The pressure at which BaCrSb2 (I4/mmm) reaches a chosen maximum atomic spin moment

We look for the pressure that brings the maximum atomic spin moment of BaCrSb2 (I4/mmm) to 3.38 μB, allowing a deviation of 0.01 μB. Each run uses WC in SIESTA. The structures used here come from an earlier relaxation with PBEsol. Calculations can only be carried out at the following settings: 0, 1.5, 3, 4.5 and 6 GPa.

At 6 GPa, the first calculation gives 3.25 μB.
Next comes 3 GPa, which gives 3.38 μB. It is chosen because the first run, made at the extreme setting, gave a value that was too low, so only settings on the opposite side are left to try.
This meets the target of 3.38 μB within the tolerance, and the search ends.